**Searching among films that contain sulfur for a target ionisation energy**

The task is to find, among 13 films that contain sulfur, one whose ionisation energy is 6.1 eV to within 0.1 eV. Each candidate is calculated in turn with PBE in SIESTA 5.4.2. From earlier calculations we already know the mean nearest-neighbour distance of every candidate. These values are collected in the following table.

```
candidate       crystal structure                     film  mean nearest-neighbour distance (Å)
Bi2SO2(101)                I4/mmm                    7.4 Å                                2.349
Cd4HgS5(100)                I-4m2                    6.3 Å                                2.525
Zn2SeS(11-20)                P3m1                    3.9 Å                                2.339
Ti3S2O4(001)                    –    7 Å, S at the surface                                2.022
MgMnS2(010)                    Cm                    3.6 Å                                2.411
BaAg2S2(11-20)              P-3m1                    6.6 Å                                2.683
CdS(10-10)               wurtzite                    3.6 Å                                2.493
ZnCdSeS(11-20)               P3m1                    4.1 Å                                2.387
Mg2BeHgS4(110)                  –  11 Å, Be at the surface                                2.474
Cd2SeS(11-20)                R-3m                    7.9 Å                                2.602
HfSnS4(110)                     –    8 Å, S at the surface                                2.479
Zn4Se3S(10-10)                  –   14 Å, S at the surface                                2.403
NaS(10-10)                  P-62m                   11.0 Å                                2.488
```

We can use what is known about films that contain sulfur. In earlier results, those with a larger mean nearest-neighbour distance mostly had a lower ionisation energy, and we choose the next candidate accordingly.

For NaS(10-10), our first candidate, the calculation gives 3.6 eV.

The result is below the target, so the next candidate should have a smaller mean nearest-neighbour distance. We take Ti3S2O4(001), whose mean nearest-neighbour distance is 2.022 Å, and get 6.6 eV.

To bring the result down, we pick a crystal with a larger mean nearest-neighbour distance, namely Zn2SeS(11-20) at 2.339 Å. The calculation gives 6.3 eV.

Too high. We therefore choose ZnCdSeS(11-20), with a larger mean nearest-neighbour distance of 2.387 Å, and obtain 6.1 eV.

That is within the tolerance, so this crystal is the one we wanted.